Searching crystals of two elements for a target density

Target: a density of 8.6 g/cm³, within 0.2 g/cm³. Candidates: 9 crystals of two elements. I calculate them one by one with PBE, in ABINIT. The mean atomic mass is known in advance for all candidates:

```json
[
  {"candidate": "RhTe2", "structure": "Pa-3", "mean atomic mass (u)": 119.37},
  {"candidate": "CaI2", "structure": "rutile", "mean atomic mass (u)": 97.96},
  {"candidate": "MgO", "structure": "zinc blende", "mean atomic mass (u)": 20.15},
  {"candidate": "AlCu", "structure": "CsCl type", "mean atomic mass (u)": 45.26},
  {"candidate": "BaBr2", "structure": "P-62m", "mean atomic mass (u)": 99.05},
  {"candidate": "SiC", "structure": "P6_3mc", "mean atomic mass (u)": 20.05},
  {"candidate": "TaP", "structure": "WC type", "mean atomic mass (u)": 105.96},
  {"candidate": "BeS", "structure": "zinc blende", "mean atomic mass (u)": 20.54},
  {"candidate": "NaCl", "structure": "rock salt", "mean atomic mass (u)": 29.22}
]
```

Among crystals of two elements, a higher mean atomic mass has mostly gone with a higher density in earlier results. This guides my choice.

AlCu comes first. It gives 5.6 g/cm³. Below target. The next choice is CaI2, with a higher mean atomic mass of 97.96 u, giving 3.7 g/cm³. The rule of thumb fails for CaI2: its result moved away from the target. The mean atomic mass alone is not enough. I continue. Since we are below the target, we move to a higher mean atomic mass. The candidate is RhTe2 (119.37 u), and it gives 8.5 g/cm³. That is the crystal sought. I needed three runs to find it.